Target: a mean nearest-neighbour distance of 2.70 Å, within 0.02 Å. The candidates are 14 crystals of space group P-4m2. We run PET-OMat-S calculations in UPET, one crystal after another. For all candidates, the mean atomic mass is known in advance:

| candidate | mean atomic mass (u) |
|---|---|
| Ba3Mg2Bi3 | 135.9 |
| TiAl2GaSb4 | 82.3 |
| AlCo2SiGe2 | 53.0 |
| La2CoCuSb4 | 110.9 |
| Mn3Fe2Pt3 | 107.7 |
| Zr2HfGeO8 | 46.8 |
| ZnSnP2 | 61.5 |
| MgZn2HgTe4 | 108.3 |
| NaLi2AgSe2 | 50.4 |
| HgPbTe2 | 165.7 |
| Si11Sn | 35.6 |
| ZrHfSe4 | 97.6 |
| Co3Ni3Cu2 | 60.0 |
| Hf2NiPtGe2 | 126.0 |

Earlier results for crystals of space group P-4m2 show a trend. Those with a higher mean atomic mass mostly have a larger mean nearest-neighbour distance. We use this to guide the choice.

The first candidate is La2CoCuSb4. Its mean nearest-neighbour distance comes out as 2.92 Å.

This is too high. So we pick a crystal with a lower mean atomic mass: TiAl2GaSb4, at 82.3 u. It gives 2.70 Å.

This crystal matches the target within the tolerance. The search is done.